Searching over strain along [11-20] under uniaxial stress for a target uniaxial stress in YAuO2 (P6_3/mmc)

The aim here is to find the strain along [11-20] under uniaxial stress that gives YAuO2 (P6_3/mmc) a uniaxial stress of 4.3 GPa, within 0.4 GPa. I ran the calculations with SCAN in VASP 6.6.1. Runs can be done at -3, -1.5, +1.5 and +3 % and at no other setting.

At +1.5 %, the first run gave 2.1 GPa.

The value so far is too low. Since more stretching needs more tensile stress, I moved to +3 %, which gave 4.0 GPa. Since this lies within the tolerance, no further runs were needed. The search took two runs in total.